Finding the biaxial strain in the (0001) plane that gives V3Pb (P6_3/mmc) a chosen density

The biaxial strain in the (0001) plane is varied until the density of V3Pb (P6_3/mmc), calculated with PET-OMat-S in UPET 0.3.1, lies within 0.01 g/cm³ of 9.21 g/cm³. The choice is limited to -1, -0.5, 0, +0.5 and +1 %, since runs are possible only there.

The first run, at 0 %, gives 9.08 g/cm³. So far the result is too low, and stretching a crystal usually lowers its density. The search therefore continues with -1 %, giving 9.21 g/cm³. The search therefore ends, since the result is within the tolerance.